Which biaxial strain in the (001) plane brings the mean nearest-neighbour distance of InP (zinc blende) to 2.564 Å? We accept anything within 0.001 Å. To find out, we run PBEsol in the unnamed code. There are runs at -1.2, 0, +1.2 and +2.4 %. Those are the only settings we can use.

First try: -1.2 %. That gives 2.536 Å. The value came out too low. What we know is that stretching a crystal usually moves its atoms apart. So 0 % is the sensible next step. It gives 2.545 Å. The last two runs define a straight line. That line reaches the target around +2.5 %. So we go to +2.4 %, which gives 2.564 Å. That is close enough to the target. The search took three runs.